Finding the biaxial strain in the (0001) plane that gives Hf4SeS7 (P3m1) the band gap I want

The question is at which biaxial strain in the (0001) plane the band gap of Hf4SeS7 (P3m1) reaches 1.174 eV, within 0.010 eV, and r2SCAN+rVV10 calculations in VASP are used to find it. The calculations can only be done at -2.25, -1.5, -0.75 and 0 %, not at values in between.

The search begins at 0 %, which gives 1.211 eV. The first run used the setting at the very end of the range, and its result was too high, so the search continued with the settings on the only side left, beginning with -0.75 %. It gave 1.179 eV. That meets the target within the tolerance, so we can stop here.